## Determination of the biaxial strain in the (001) plane that gives SnF4 (I4/mmm) the required mean nearest-neighbour distance

The aim is to find the biaxial strain in the (001) plane at which the mean nearest-neighbour distance of SnF4 (I4/mmm) reaches 1.9191 Å, within 0.0010 Å. This is determined by calculations with LDA in GPAW. The set of admissible settings is restricted to -1.6, -0.8, 0, +0.8 and +1.6 %.

At +0.8 %, the starting point, the calculation returns 1.9341 Å. With the value too high, the relation that stretching a crystal usually moves its atoms apart determines the side on which to continue. The run at -0.8 % returns 1.9238 Å. From the last two points, a linear estimate puts the target at roughly -1.53 %. Using -1.6 %, the nearest available setting, the calculation gives 1.9187 Å. This result is within the tolerance, and the search ends after three runs.